Finding the pressure that gives GaCo (CsCl type) a target volume per atom

At which pressure does the volume per atom of GaCo (CsCl type) come to 10.930 Å³, within 0.040 Å³? This was determined from LDA calculations in CP2K. It should be kept in mind that calculations are possible at 0, 5, 10, 15 and 20 GPa and at no other settings.

The first run, at 0 GPa, gives 11.191 Å³. The value so far is too high. Since pressure lowers the volume per atom, the next run uses 10 GPa, which gives 10.733 Å³. A linear estimate from the last two runs puts the target at about 5.7 GPa. The closest setting available, 5 GPa, was used and gives 10.949 Å³. The target of 10.930 Å³ is thus met within tolerance, and the search stops here.